To find the pressure at which the density of KCaNbWO6 (F-43m) is 6.11 g/cm³, within 0.01 g/cm³, I ran a series of calculations with PBE in Quantum ESPRESSO. Bear in mind that the calculations can be set up at 0, 2.5, 5, 7.5 and 10 GPa and at no other settings.

At 0 GPa, the first calculation came out at 5.89 g/cm³. The value so far was too low, and since pressure raises the density, the next setting had to lie on the side that corrects this. I chose 5 GPa, which gave 6.04 g/cm³. The last two runs, joined by a straight line, point to about 7.3 GPa. I ran the nearest setting available, 7.5 GPa, which came out at 6.11 g/cm³. Since this lies within the tolerance, the search was complete after three runs.